For Pt2SiGe (Pmc2_1), the strain along [100] under uniaxial stress is varied until the volume per atom is 15.65 Å³ within 0.01 Å³. Each run is a PBEsol calculation in VASP. Calculations are available at -0.75, 0, +0.75 and +1.5 % and at no other settings.

Starting at 0 %: 15.59 Å³. Stretching a crystal usually gives it more volume. With the current value too low, that points to +0.75 %, which gives 15.62 Å³. Drawing a straight line through the last two results puts the target near +1.50 %. Next run at +1.5 %, the nearest available, gives 15.64 Å³. Close enough to 15.65 Å³, and the search stops here.